# On the strain along [110] under uniaxial stress required for a given volume per atom of Al2NiO4 (spinel)

For Al2NiO4 (spinel), the strain along [110] under uniaxial stress is sought at which the volume per atom comes to 9.338 Å³, within 0.005 Å³. Each run is a calculation with rigid-ion Morse in LAMMPS. The set of settings at which calculations were possible is limited to -1.5, -0.75, 0, +0.75 and +1.5 %.

The search begins at +0.75 %, where the value obtained is 9.389 Å³. Given that the present result is too high, and given that stretching a crystal usually gives it more volume, the appropriate next setting is -0.75 %. It gives 9.341 Å³. With this result inside the tolerance, the search is complete after two runs.